**Search over share of Sc replaced by Al for a target formation energy in YSc5N6 (P2/m)**

The share of Sc replaced by Al is sought at which YSc5N6 (P2/m) has a formation energy of -1.710 eV/atom (tolerance 0.070 eV/atom). Runs are done with PBE in VASP. Only 0, 40, 60, 80 and 100 % are available as settings for the runs.

Run 1 at 100 %: -1.137 eV/atom.

With 60 %, the next run gives -1.277 eV/atom. This follows from the first run, which used the outermost setting and returned a value that was too high, so only one side of the range was left to search.

The change was in the right direction but too small, so 0 % is run next and gives -1.852 eV/atom.

With the target bracketed by 0 % and 60 %, the intermediate setting 40 % is chosen. It gives -1.492 eV/atom.

Neither 0 % nor 40 % gives a result within tolerance, although the target of -1.710 eV/atom lies between them and no setting exists in between. The better of the two is 0 %, at -1.852 eV/atom. A linear estimate places the target at approximately 16 %.